**Looking through crystals of three elements for a given mean nearest-neighbour distance**

I looked for a crystal among 10 crystals of three elements whose mean nearest-neighbour distance is 2.5286 Å, allowing 0.0200 Å either way, using r2SCAN in the unnamed plane-wave code on one candidate at a time. Each candidate is listed with its mean atomic mass, known beforehand.

| candidate | mean atomic mass (u) |
|---|---|
| Ta3W2N5 (Amm2) | 98.1 |
| MgGeP2 (Pna2_1) | 39.7 |
| LiIn2Ag2 (R-3m) | 90.5 |
| ZrSnS4 (I-4) | 56.4 |
| Si4SnC5 (I-4) | 29.1 |
| TiSn2O6 (C2) | 42.4 |
| MgZr2O5 (Cmcm) | 35.8 |
| MgCo6Si6 (P6/mmm) | 42.0 |
| Ir4SiGe3 (R3) | 126.9 |
| Ni4PtSi10 (Immm) | 47.4 |

In earlier results for crystals of three elements, the mean atomic mass and the mean nearest-neighbour distance mostly rise together, with a higher mean atomic mass usually meaning a larger mean nearest-neighbour distance. This guides my choice.

The first run, on TiSn2O6, gives 1.9170 Å. That is too low, so I take a crystal with a higher mean atomic mass: Ir4SiGe3, with 126.9 u. It gives 2.5207 Å. This is the crystal I was looking for.